# Volume per atom of TaW2 (Fmmm) as a function of biaxial strain in the (001) plane

At which biaxial strain in the (001) plane does the volume per atom of TaW2 (Fmmm) reach 16.46 Å³, within 0.02 Å³? Calculations with EAM in LAMMPS answer this. Values are available at -0.75, 0, +0.75 and +1.5 %. Other settings have no entries.

Run 1 is at +0.75 %. The result is 16.59 Å³. The last value was too high. It is known that stretching a crystal usually gives it more volume. The next run therefore uses 0 %, and the result is 16.45 Å³. The result is within the tolerance, so no further run is needed.